This search looks for a crystal with a maximum zone-centre phonon frequency without LO shift of 967.26 cm⁻¹, within 20.00 cm⁻¹, among 14 crystals of space group P3m1 that contain nitrogen. Each candidate is calculated separately with GFN1-xTB as implemented in tblite. The candidates and their known mean atomic mass are listed below.

```
candidate	mean atomic mass (u)
Ga6As5N	67
Al4Ga2As5N	53
Ga5InSbN5	55
Ga2In3BN6	48
Ga2In2SbN3	67
AlB3As3N	37
AlB3PN3	17
GaB5AsN5	22
Al6As5N	46
GaIn3AsN3	66
Ga2In3AsN6	54
AlIn3As3N	76
In6As5N	90
Ga2In3SbN6	57
```

The selection relies on a trend seen in earlier results for crystals of space group P3m1 that contain nitrogen: a higher mean atomic mass mostly accompanies a lower maximum zone-centre phonon frequency without LO shift.

The first calculation, for Ga5InSbN5, gives 524.77 cm⁻¹. This is below the target, so a crystal with a lower mean atomic mass is taken next: GaB5AsN5, with a mean atomic mass of 22 u. It gives 984.74 cm⁻¹. This lies within the tolerance, which identifies this crystal as the one sought.